Calculations with PBE in VASP 6.6.1 were used to locate the pressure at which the mean nearest-neighbour distance of InAlSb2 (R3m) came to 2.67 Å, within 0.01 Å. Only the settings 0, 1, 2 and 4 GPa were available for the calculations.

The first run, at 2 GPa, gave 2.70 Å. Because pressure usually brings the atoms closer together and the last result was too high, the search proceeded to 4 GPa. This run gave 2.67 Å. This value fell within the tolerance, so the search was concluded after two runs.